Which of 11 sheets that contain sulfur reaches an electron affinity of 4.6 eV, within 0.1 eV? To answer this, I computed the electron affinity of one candidate at a time with r2SCAN+SOC in the unnamed plane-wave code. The band gap of every candidate is known from earlier calculations and is given in the following table.

| candidate | band gap (eV) |
|---|---|
| TaRhS4 | 0.71 |
| WMoS4 | 1.66 |
| NbReS4 | 1.19 |
| ZrS2 | 1.54 |
| Cu2SO4 | 2.40 |
| PtS2 | 2.01 |
| HfSeS | 1.12 |
| TiS2 | 0.31 |
| Au2SO4 | 2.02 |
| WS2 | 1.66 |
| TiSn3SeS7 | 0.78 |

The choice of candidates was guided by earlier results for sheets that contain sulfur, in which a larger band gap was mostly accompanied by a smaller electron affinity. My first calculation was for HfSeS, giving 5.7 eV. That is too high. Moving to a larger band gap, I calculated PtS2, whose band gap is 2.01 eV, and found 4.6 eV. This crystal is therefore the one I was looking for.